The 12 candidates are crystals of space group Pmn2_1, and the aim is a volume per atom of 12.9 Å³ within 0.5 Å³. Calculations use SevenNet-l3i5 in SevenNet, one candidate per run.

The mean atomic mass of each candidate is already known and is listed below.

```
candidate  mean atomic mass (u)
TiNbO4                       34
Co2AsP                       56
HfTiN                        80
Al2CoCu                      44
GaNi2Bi                      99
SiGeO4                       27
CoNiB2                       35
ZnSnN2                       53
LaAlNiSb                     87
ZnAg2SiS4                    55
CuAgAs2S2                    64
In2AsN                       80
```

Earlier results for crystals of space group Pmn2_1 show that those with a higher mean atomic mass mostly have a larger volume per atom. This was used to guide the choice.

The first candidate is GaNi2Bi, with a volume per atom of 16.1 Å³.

Since the last value exceeds the target, a candidate with a lower mean atomic mass is chosen. LaAlNiSb (87 u) gives 22.5 Å³.

For LaAlNiSb, the result went the wrong way, contrary to expectation from the mean atomic mass. Other factors evidently play a part. The search is continued. To bring the result down, ZnSnN2 is calculated next, with a lower mean atomic mass of 53 u. It gives 14.1 Å³.

A straight line through the last two points meets the target at a mean atomic mass of about 48 u. Al2CoCu is taken as nearest, at 44 u, and gives 12.7 Å³.

This crystal matches the target, so the search is stopped. Total: four runs.